For BP (zinc blende), which biaxial strain in the (001) plane gives a mean nearest-neighbour distance of 1.95 Å, within 0.01 Å? We answer this with calculations in tblite 0.8.0, using GFN1-xTB. A run may be requested at -3, -1.5, 0, +1.5 and +3 %, but not at any other setting.

At +3 %, the starting point, the result is 2.01 Å. So far the result is too high. Given that stretching a crystal usually moves its atoms apart, the setting on the side indicated is 0 %, and it yields 1.98 Å. A straight line through the last two runs reaches the target at about -3.0 %. The nearest available setting is -3 %, which gives 1.95 Å. This is within the tolerance of the target, and the search is complete.